The target here is an in-plane stress of -10.1 GPa for Al2B3N5 (C2), accepted within 2.0 GPa. Runs at different values of the biaxial strain in the (001) plane are calculated with PET-OMAD-S in UPET 0.3.1 until one meets it. No run can be made at settings other than -3, -1.5, +1.5 and +3 %.

The starting point is +1.5 %, and the result there is 8.2 GPa. The next setting follows from the fact that more stretching needs more tensile stress. Since the value so far is too high, the run is made at -1.5 %, and the result is -9.0 GPa. This value matches -10.1 GPa within the tolerance, which ends the search.